We look among 8 lead-doped crystals for one with a substitution energy of 1.13 eV, within 0.20 eV. The substitution energy is calculated for one candidate at a time, with PBEsol in VASP. Earlier calculations provide the following values of distance to the site's neighbours.

```
candidate   crystal structure                                                              defect  mean distance to neighbours (Å)
MgAl2C2                 P-3m1                                          Pb-doped, cell of 30 atoms                           2.3939
GaInP2                    R3m                                          Pb-doped, cell of 32 atoms                           2.6220
AlNi2AuSb2                R3m                                          Pb-doped, cell of 24 atoms                           2.5959
BN                zinc blende                                          Pb-doped, cell of 54 atoms                           1.9775
Cu2Sb                  P4/nmm                                          Pb-doped, cell of 24 atoms                           2.8095
GaSbP6                    R3m  Pb-doped, +2% biaxial strain in the (0001) plane, cell of 32 atoms                           2.9297
ScAlGa2N4                  Pm                                          Pb-doped, cell of 32 atoms                           2.2643
Ti2WMoSi4                Pmm2                                          Pb-doped, cell of 32 atoms                           2.8811
```

The choice follows a trend from earlier results for lead-doped crystals: where the distance to the site's neighbours is larger, the substitution energy is mostly lower.

For Pb-doped BN, the first candidate, the substitution energy is 16.14 eV. Since the value is too high, we try Pb-doped GaSbP6. Its distance to the site's neighbours of 2.9297 Å is larger. The result is 0.29 eV. Linear estimate: a distance to the site's neighbours of about 2.8792 Å. Nearest remaining candidate: Pb-doped Ti2WMoSi4, at 2.8811 Å. Result: 4.61 eV. The search found no matching crystal. Judging by the results and the guiding rule, the wanted distance to the site's neighbours lies between 2.8811 Å and 2.9297 Å. The untried candidates all fall outside these limits. Of the computed crystals, Pb-doped GaSbP6 came nearest, at 0.29 eV.